**Selection among crystals that contain oxygen by band gap**

Calculations with PBEsol+D3 in SIESTA are used to find, among 13 crystals that contain oxygen, one with a band gap of 1.500 eV within 0.200 eV. Each calculation treats a single candidate. Before these calculations, the structures were relaxed with r2SCAN.

The table below gives the known mean atomic mass of every candidate.

| candidate | mean atomic mass (u) |
|---|---|
| CdO (P4_2/mnm) | 64 |
| K2CaC2O6 (R-3m) | 22 |
| SiCO4 (I4_1md) | 17 |
| Ba3AsPO8 (R3m) | 50 |
| MgZn3O4 (Amm2) | 36 |
| MgSnO2 (Pmmn) | 44 |
| SiGe2SnO8 (C2/m) | 35 |
| ZnSnO2 (Pmmn) | 54 |
| Al3InO6 (R3) | 29 |
| MgZn3O4 (Pm) | 36 |
| AlIn3O6 (R3) | 47 |
| ZnCdO2 (P3m1) | 52 |
| Ba3In2O6 (I4/mmm) | 67 |

Among crystals that contain oxygen, a higher mean atomic mass has mostly gone with a smaller band gap in earlier results, and the choice is made accordingly.

The search begins with MgSnO2. Its band gap is 1.749 eV. Being above the target, the result points to a crystal with a higher mean atomic mass. For AlIn3O6, with 47 u, the calculation gives 1.681 eV. The crystal sought has thereby been found, after two runs in total.